**Selecting a crystal by shear modulus from crystals that contain magnesium**

Among 15 crystals that contain magnesium, which one reaches a shear modulus of 12.91 GPa within 3.00 GPa? SevenNet-0 calculations in SevenNet test one candidate at a time. The formation energy of each candidate is known from earlier calculations and is listed below.

\begin{tabular}{lrr}
\hline
candidate & structure & formation energy (eV/atom) \\
\hline
Mg3Zn2CdSe3S3 & P31m & -1.033 \\
Mg2Ni2Sn & P4/mbm & -0.204 \\
Mg6CdO7 & I4/mmm & -2.431 \\
MgZn2CdS4 & P3m1 & -0.895 \\
MgHf2Nb & Pmm2 & 0.198 \\
Mg2ZnCd2Te5 & R3m & -0.649 \\
MgPdO2 & Pmna & -1.494 \\
MgGa2Se4 & I-4 & -0.798 \\
Mg2CdCu3P4 & P-42m & -0.163 \\
MgAl2O4 & R3m & -2.965 \\
Mg6GaSn & P4/mmm & -0.099 \\
Mg3Se2S & P3m1 & -1.300 \\
Mg2HfSiO6 & R3 & -2.921 \\
Mg2SiSnN4 & Pc & -0.799 \\
MgTe & zinc blende & -0.902 \\
\hline
\end{tabular}

The search is guided by a trend seen in earlier results for crystals that contain magnesium: where the formation energy is higher, the shear modulus is mostly lower.

The first candidate is MgGa2Se4, with a shear modulus of 17.43 GPa. Since the value lies above the target, Mg2ZnCd2Te5 is chosen next for its higher formation energy of -0.649 eV/atom. It yields 11.46 GPa. This is the crystal that was looked for, and the search stops here.